For AuBr (P4_2/ncm), we searched for the biaxial strain in the (001) plane yielding an in-plane stress of -0.322 GPa within 0.060 GPa, with each run calculated at the SevenNet-0+D3(BJ) level in SevenNet. Runs can be carried out only at -1.6, -0.8, +0.8 and +1.6 %, with no intermediate settings.

A first calculation at +1.6 % gives a value of 0.458 GPa. It is known that more stretching needs more tensile stress. As the value reached so far is too high, the search moves to the side this points to, where +0.8 % gives 0.255 GPa. The linear estimate based on the last two runs is about -1.47 %, and the closest setting that can be used, -1.6 %, gives -0.696 GPa. According to a linear estimate from the last two runs, the target is reached at about -0.66 %. At -0.8 %, the closest available setting, we find -0.317 GPa. The value is within the tolerance, which ends the search.

The following table gathers the complete set of runs from the preceding discussion, ordered as they were made.

```
strain (%)  in-plane stress (GPa)
1.6                         0.458
0.8                         0.255
-1.6                       -0.696
-0.8                       -0.317
```